**The maximum zone-centre vibration frequency of AlGa5Sb6 (C222) as a function of share of Sb replaced by As**

The aim is the share of Sb replaced by As that brings the maximum zone-centre vibration frequency of AlGa5Sb6 (C222) to 328 cm⁻¹ within 2 cm⁻¹. The calculations use MACE-MPA-0+D3(BJ) in MACE. Calculations are available only at 0, 33.3, 66.7, 83.3 and 100 %.

At 83.3 %, the first calculation yields 347 cm⁻¹.
With the value too high and only one point available, the direction is unclear. A second run at 66.7 % gives 340 cm⁻¹.
A straight line through the two most recent points meets the target near 38 %. The run at 33.3 %, the nearest possible setting, yields 327 cm⁻¹.
The result meets the target of 328 cm⁻¹ within the tolerance, ending the search after three runs.